Problem: at which pressure does the band gap of Rb5PI2 (P4/mmm) reach 0.68 eV, to within 0.02 eV? We answer this with PBE+D3(BJ) calculations in GPAW. Keep in mind that calculations are available only at 0, 0.5, 1 and 2 GPa, so the answer has to be one of these settings.

We start at 0.5 GPa and obtain 0.64 eV. The value is below the target. With only one point we cannot yet tell the direction, so we try 0 GPa, which gives 0.52 eV.

The direction was wrong. On the other side, at 1 GPa, we find 0.76 eV. The search ends without a match. The neighbouring settings 0.5 GPa and 1 GPa give results on either side of 0.68 eV, and both fall outside the tolerance. Of the two, 0.5 GPa comes closest, at 0.64 eV. Interpolating linearly between them puts the target at about 0.67 GPa.

All runs discussed so far are collected below in the order in which they were made.

```
pressure (GPa),band gap (eV)
0.5,0.64
0,0.52
1,0.76
```